# Screening crystals of two elements for a target minimum direct gap

We searched among 13 crystals of two elements for one with a minimum direct gap of 1.31 eV, within 0.10 eV, calculating the minimum direct gap with PW91 in ABINIT 10.8.3 for one candidate at a time. The structures entering the calculations were taken from an earlier relaxation with PBEsol. The known values of the mean atomic mass for the candidates are collected in the following table.

```
candidate    structure  mean atomic mass (u)
GaAs       zinc blende                    72
SiC           wurtzite                    20
SiC               P3m1                    20
ZrO2            P2_1/c                    41
ZnS          NiAs type                    49
ZnSe       zinc blende                    72
PbTe         rock salt                   167
BN            wurtzite                    12
SnO2              Pbcn                    50
CdS           wurtzite                    72
SiGe       zinc blende                    50
Ca2Si             Pnma                    36
ZnS        zinc blende                    49
```

Since earlier results for crystals of two elements show that a smaller minimum direct gap is mostly found where the mean atomic mass is higher, the search was directed accordingly. The search started with SiC (P3m1), whose minimum direct gap comes out as 2.90 eV. As the value lies above the target, the search continued with ZnS (NiAs type), which has a higher mean atomic mass of 49 u and gives 1.82 eV. This is above the target, so we turned to a crystal with a higher mean atomic mass, namely SnO2 (50 u), which gives 1.31 eV. This candidate is accordingly the crystal in question, which brought the search to an end.